# Exercise: tuning the uniaxial stress of Zr5Hf3N8 (P-6m2) through the strain along [0001] under uniaxial stress

Our target is a uniaxial stress of -8.099 GPa for Zr5Hf3N8 (P-6m2), with a tolerance of 0.800 GPa. The quantity to vary is the strain along [0001] under uniaxial stress. Calculations are done with r2SCAN in VASP. The allowed settings are -1.5, -0.75, +0.75 and +1.5 %, and no others.

Start with a run at +0.75 %. This gives 3.818 GPa.
The value so far is too high. We know that more stretching needs more tensile stress. This tells us which side to search. The next setting is -0.75 %, and it gives -4.035 GPa.
A straight line through the last two runs reaches the target at about -1.53 %. The nearest available setting is -1.5 %. It gives -8.160 GPa.
The result agrees with the target -8.099 GPa within the tolerance. We stop after three runs.

The table that follows repeats each run described above. The runs are given in the order in which they were made.

| strain (%) | uniaxial stress (GPa) |
|---|---|
| 0.75 | 3.818 |
| -0.75 | -4.035 |
| -1.5 | -8.160 |